**Screening crystals of space group Pm for a crystal with a given mean nearest-neighbour distance**

We want to find, among 16 crystals of space group Pm, one whose mean nearest-neighbour distance is 2.01 Å to within 0.03 Å. Each candidate is calculated in turn with MACE-MPA-0 in MACE.

We already know the mean atomic mass of every candidate, as the table below shows.

```
candidate,mean atomic mass (u)
Co3PtSi3Ge,66
In6As5P,91
PdPtSi,110
TiNb2WO8,45
HfTiNi2Si4,57
Ti2WMoC2N2,53
Hg8Te3Se2S3,140
Zn3WN4,55
Fe3CoNi6Pt2,81
NiIrSi2,77
ZnCd3Sn2O8,55
Si2Ge3PbN8,42
Pt2Ir2SiGe3,128
TiTaV2O8,38
Mg2ZnCdSe4,68
Ta2W2Si7Ge,83
```

Earlier results for crystals of space group Pm show that those with a higher mean atomic mass mostly have a larger mean nearest-neighbour distance. This guides the choice of the next candidate. The search opens with Hg8Te3Se2S3, whose mean nearest-neighbour distance is 2.69 Å. The value lies above the target, so the next candidate should have a lower mean atomic mass. We choose Mg2ZnCdSe4 (68 u) and obtain 2.56 Å. Since the result is too high, we move to TiTaV2O8, whose mean atomic mass of 38 u is lower. Its result is 1.93 Å. Following a straight line through the previous two results leads to a mean atomic mass of about 42 u, so the next candidate is Si2Ge3PbN8, at 42 u. It gives 1.82 Å. Here the rule of thumb fails: Si2Ge3PbN8 lies further from the target, which shows that the mean atomic mass is not the only factor. Since the result is too low, we move to HfTiNi2Si4, whose mean atomic mass of 57 u is higher. Its result is 2.42 Å. The last two results, taken along a straight line, point to a mean atomic mass of about 47 u. Among those left, TiNb2WO8 with 45 u is nearest, and it gives 2.01 Å. This is the crystal that was sought, so the search ends here.